**On the share of Ga replaced by In required for a specified band gap in AlGa3O6 (Cm)**

At which share of Ga replaced by In does the band gap of AlGa3O6 (Cm) come to 1.23 eV, within a tolerance of 0.08 eV? Calculations with PBE, carried out in SIESTA, are used to answer this. Prior to these calculations, the crystal structures were relaxed with PBEsol. Runs were possible at 0, 33.3, 66.7 and 100 % only, and the discussion below is confined to these settings.

The search begins at 66.7 %, where the result is 1.74 eV.

As the value exceeds the target and the direction of change is not yet known, a second run is carried out at 33.3 %. It gives 2.23 eV.

The last step moved the value in the wrong direction. The next calculation is therefore made on the other side, at 100 %, and gives 1.19 eV.

This lies within the tolerance, and the search therefore ends after three runs.

Interpolation between the calculated points indicates that exactly 1.23 eV would correspond to a setting of about 97.6 %.